Calculations with PBE in the unnamed plane-wave code are made, candidate by candidate, to find which of 8 crystals of space group Pm-3m that contain carbon reaches a density of states near the Fermi level of 0.937 states/eV per atom within 0.100 states/eV per atom. For each candidate, the mean nearest-neighbour distance has been obtained in earlier calculations. The values are as follows.

<table>
<tr><th>candidate</th><th>mean nearest-neighbour distance (Å)</th></tr>
<tr><td>Mn3GaC</td><td>2.061</td></tr>
<tr><td>Pr3GaC</td><td>2.686</td></tr>
<tr><td>Pr3ZnC</td><td>2.697</td></tr>
<tr><td>Co3HgC</td><td>2.084</td></tr>
<tr><td>GaCd3C</td><td>2.524</td></tr>
<tr><td>MgNi3C</td><td>2.068</td></tr>
<tr><td>Pr3AlC</td><td>2.699</td></tr>
<tr><td>Pr3InC</td><td>2.732</td></tr>
</table>

For crystals of space group Pm-3m that contain carbon, earlier results indicate that the density of states near the Fermi level is mostly higher where the mean nearest-neighbour distance is larger. Candidates are chosen accordingly. For Pr3InC, the first candidate, a density of states near the Fermi level of 3.952 states/eV per atom is obtained. A smaller mean nearest-neighbour distance is sought because the last value is too high. The candidate Co3HgC (2.084 Å) is taken and gives 1.069 states/eV per atom. With the result too high, Mn3GaC is calculated next, as its mean nearest-neighbour distance of 2.061 Å is smaller. The value obtained is 0.761 states/eV per atom. As the last value lies below the target, MgNi3C, with a larger mean nearest-neighbour distance of 2.068 Å, follows. It yields 0.887 states/eV per atom. This is the crystal that was looked for. The search is concluded after four runs.